### Finding the strain along [111] under uniaxial stress at which NaF (rock salt) reaches a given mean nearest-neighbour distance

I looked for the strain along [111] under uniaxial stress at which the mean nearest-neighbour distance of NaF (rock salt) comes to 2.346 Å, within 0.001 Å, using PBE in ABINIT. The available settings for runs are -1, 0, +1 and +2 %, and no others.

Run one, at 0 %: 2.350 Å. The value so far is too high. Since stretching a crystal usually moves its atoms apart, the next run was -1 %, which gave 2.346 Å. The result is within the tolerance. The search is finished after two runs.